**A search among films with (110) faces for a given work function**

The target is a work function of 5.07 eV, within 0.04 eV, among 13 films with (110) faces. We evaluate the candidates singly with PBEsol in VASP 6.6.1.

The table below lists the mean nearest-neighbour distance of every candidate from earlier calculations.

\begin{tabular}{lrrr}
\hline
candidate & crystal structure & film & mean nearest-neighbour distance (Å) \\
\hline
RhO2(110) & rutile & 9.5 Å & 1.934 \\
AlFe3Co2(110) & P4/mmm & 3.9 Å & 2.333 \\
TaW3(110) & Fm-3m & 4.5 Å & 2.609 \\
NiPtSi(110) & half-Heusler & 7.7 Å & 2.341 \\
Al3Ga5B2N10(110) & – & 10 Å, B at the surface & 1.907 \\
Al2FeIr(110) & Heusler & 8.3 Å & 2.511 \\
Nb3VC4(110) & – & 13 Å, V at the surface & 2.117 \\
LiLu2Pt(110) & Heusler & 7.2 Å & 2.873 \\
BeNi(110) & CsCl type & 5.5 Å & 2.212 \\
MoC(110) & zinc blende & 6.6 Å & 1.954 \\
ZnO(110) & rock salt & 9.0 Å & 2.046 \\
NiCuSi(110) & half-Heusler & 3.8 Å & 2.285 \\
MgAlPd2(110) & – & 9 Å, Mg at the surface & 2.558 \\
\hline
\end{tabular}

The choice follows a trend in earlier results for films with (110) faces: a larger mean nearest-neighbour distance usually comes with a smaller work function.

For Al3Ga5B2N10(110), the first candidate, we obtain a work function of 5.12 eV. The result exceeds the target. We therefore pick RhO2(110), whose mean nearest-neighbour distance is larger at 1.934 Å, and obtain 6.48 eV. With RhO2(110), the value moves away from the target despite the rule of thumb. The mean nearest-neighbour distance is thus not the only factor, and we go on. Since the value lies above the target, we choose a larger mean nearest-neighbour distance and calculate Al2FeIr(110) (2.511 Å), which gives 4.88 eV. A linear estimate from the last two results suggests a mean nearest-neighbour distance of about 2.442 Å. Among those left, NiPtSi(110) is closest with 2.341 Å. Its result is 5.07 eV. This crystal is the one the search looks for, so it ends here.